### How to set the pressure so that CsLiZnF4 (P4/mmm) reaches a chosen mean nearest-neighbour distance

We want the pressure at which CsLiZnF4 (P4/mmm) has a mean nearest-neighbour distance of 2.1023 Å, give or take 0.0030 Å. The runs below use r2SCAN in VASP. You can't pick an arbitrary value here. Runs are possible only at 0, 2, 4, 6 and 8 GPa.

I started at 4 GPa, which gives 2.1252 Å. The value so far is too high. Since pressure usually brings the atoms closer together, the next setting to try is 8 GPa, and that gives 2.0963 Å.

Since 4 GPa and 8 GPa bracket the target, I tried 6 GPa, which lies between them. That gives 2.1100 Å. No setting hits the target. The neighbouring settings 6 GPa and 8 GPa give results on either side of 2.1023 Å, but neither is within the tolerance. The closer one is 8 GPa, with 2.0963 Å. A straight line between the two results reaches 2.1023 Å at about 7.1 GPa.